Which of the crystals that contain molybdenum has the formation energy I want?

Among 10 crystals that contain molybdenum I want to find one with a formation energy of -0.989 eV/atom, within 0.010 eV/atom. The formation energy is computed with SevenNet-l3i5+D3(BJ) in SevenNet for one candidate after another. Here is the mean nearest-neighbour distance of each candidate, as found in earlier calculations.

| candidate | mean nearest-neighbour distance (Å) |
|---|---|
| WMoSe4 (Cc) | 2.53 |
| Mo4Se3S5 (Pm) | 2.44 |
| WMo2Se3S3 (Cm) | 2.45 |
| WMo3Te2Se6 (Pm) | 2.56 |
| WMo3S8 (Pm) | 2.40 |
| MoSe2 (P6_3/mmc) | 2.53 |
| W2Mo2SeS7 (P3m1) | 2.42 |
| WMoSe2S2 (Pm) | 2.45 |
| WMo3Te2S6 (Pm) | 2.46 |
| Mo4SeS7 (P3m1) | 2.41 |

Among crystals that contain molybdenum, a larger mean nearest-neighbour distance has mostly gone with a higher formation energy in earlier results, so I let that steer the search. My first choice is Mo4Se3S5, with a result of -0.880 eV/atom. The result is too high. The next candidate should have a smaller mean nearest-neighbour distance, so I take WMo3S8, with 2.40 Å, and obtain -1.005 eV/atom. A linear estimate from the last two runs gives a mean nearest-neighbour distance of about 2.41 Å. The closest candidate still available is Mo4SeS7, at 2.41 Å, and it comes out at -0.967 eV/atom. So the search finds nothing. My results, read together with the rule behind the search, put the wanted mean nearest-neighbour distance between 2.40 Å and 2.41 Å, yet I have no untried candidate in that range. For reference, the closest value was the one for WMo3S8, -1.005 eV/atom.